# Candidates for a given density from crystals that contain silicon

The question is which of 11 crystals that contain silicon has a density of 5.24 g/cm³, within 0.20 g/cm³. The density is calculated one candidate at a time with PET-OMAD-S in UPET. For every candidate, the mean atomic mass is known in advance. It is listed below.

| candidate | structure | mean atomic mass (u) |
|---|---|---|
| TiSi3C4 | Amm2 | 23 |
| HfTi3Si3Ge | Pm | 60 |
| HfNbSi2 | Pmmn | 82 |
| Sc2Ta2Al3GaSi4 | C2 | 60 |
| Y2Si2O7 | P2_1/c | 31 |
| Si5C2 | R3m | 23 |
| ZrHfSi2 | P4/mmm | 81 |
| NiSi | P2_13 | 43 |
| ZrSi2GeO8 | C2/m | 29 |
| Si3C | R-3m | 24 |
| TiNbMo2Si8 | Pm | 46 |

Within crystals that contain silicon, the mean atomic masses and densities from earlier results mostly rise together. A higher mean atomic mass thus points to a higher density. This guides which candidate is tried next.

The first candidate is HfNbSi2. Its density comes out as 8.30 g/cm³.

The target is lower than this result. A candidate with a lower mean atomic mass is therefore chosen. TiNbMo2Si8, at 46 u, gives 5.56 g/cm³.

The target is estimated at a mean atomic mass of about 42 u by a straight line through the last two points, and NiSi, with 43 u, is the closest remaining choice. It gives 6.45 g/cm³.

For NiSi, the result went the wrong way. The mean atomic mass alone does not determine the outcome. Since the value is too high, ZrSi2GeO8 is calculated next, its mean atomic mass (29 u) being lower. The result is 5.12 g/cm³.

The tolerance is met by this crystal. The search took four runs in total.